Problem: which of 9 crystals that contain magnesium has a formation energy of −0.9227 eV/atom within 0.0500 eV/atom? The formation energy is calculated one candidate at a time with PBE+D3(BJ) in VASP.

Earlier calculations give the following values of mean nearest-neighbour distance for the candidates.

```
candidate      structure  mean nearest-neighbour distance (Å)
MgSnO2              Pmm2                                2.053
Mg2SbS2         P6_3/mmc                                2.540
Mg2BrCl3            C2/m                                2.530
Mg2SbTe2        P6_3/mmc                                2.864
Sr2MgCu2Bi2O8     I4/mmm                                2.143
MgCdCl4             P2/m                                2.537
MgPbO2              Amm2                                2.154
MgCd3O4            P-43m                                2.069
Mg2AsBr              R3m                                2.552
```

For crystals that contain magnesium, earlier results indicate that the formation energy is mostly higher where the mean nearest-neighbour distance is larger. The search uses this as a guide.

Mg2BrCl3 is calculated first. Its formation energy is −1.9271 eV/atom. The value is below the target, which calls for a larger mean nearest-neighbour distance. Mg2SbTe2, at 2.864 Å, gives −0.2787 eV/atom. Too high. Next: Mg2SbS2, with a smaller mean nearest-neighbour distance (2.540 Å). Result: −0.5977 eV/atom. Since the value lies above the target, MgCdCl4 is chosen for its smaller mean nearest-neighbour distance of 2.537 Å. It yields −1.5812 eV/atom. No untried candidate has a mean nearest-neighbour distance in the interval from 2.537 Å to 2.540 Å, which is where the results and the search rule put the wanted crystal. The search therefore stops here, after four runs. Of the crystals computed, Mg2SbS2 came closest, with −0.5977 eV/atom.